The search covers 9 crystals of space group Cmcm that contain phosphorus, with the goal of a maximum atomic spin moment of 6.93 μB within 0.20 μB. One candidate at a time is calculated with PBE+U, run in VASP 6.6.1. Earlier calculations provide the volume per atom for every candidate. These values are collected in the following table.

| candidate | volume per atom (Å³) |
|---|---|
| EuCo3Ni2P3 | 13.26 |
| VPO4 | 11.29 |
| GdAg3P3 | 21.23 |
| Ni2BiPO6 | 12.43 |
| GaNi2PO6 | 12.44 |
| LiVPO4 | 10.53 |
| GdCo5As2P | 13.87 |
| CoAuPO4 | 11.79 |
| MnCuPO4 | 11.22 |

Among crystals of space group Cmcm that contain phosphorus, a larger volume per atom has mostly gone together with a larger maximum atomic spin moment in earlier results, and the search uses this as a guide.

We begin with GaNi2PO6, for which the calculation gives 1.81 μB.

As the result falls short of the target, we turn to a crystal with a larger volume per atom, namely GdAg3P3 (21.23 Å³), which yields 6.89 μB.

The result falls within the tolerance, so this crystal is the one sought, found after two runs.